For Ca2Ni2O5 (P4/mmm), the biaxial strain in the (110) plane is varied until the density comes to 4.632 g/cm³, within 0.020 g/cm³. The calculations use PBEsol in the unnamed code. Only the settings 0, +1.2, +2.4 and +3.6 % are available for runs.

A first calculation at +2.4 % yields 4.519 g/cm³. The current value is too low. Since stretching a crystal usually lowers its density, the next run uses 0 %, which gives 4.669 g/cm³. Next is +1.2 %, between 0 % and +2.4 %, whose results enclose the target. It gives 4.593 g/cm³. 0 % and +1.2 % are adjacent and their results straddle 4.632 g/cm³. Neither is close enough. 0 % gives the smaller deviation, with 4.669 g/cm³. On a straight line, 4.632 g/cm³ would be reached at about +0.6 %.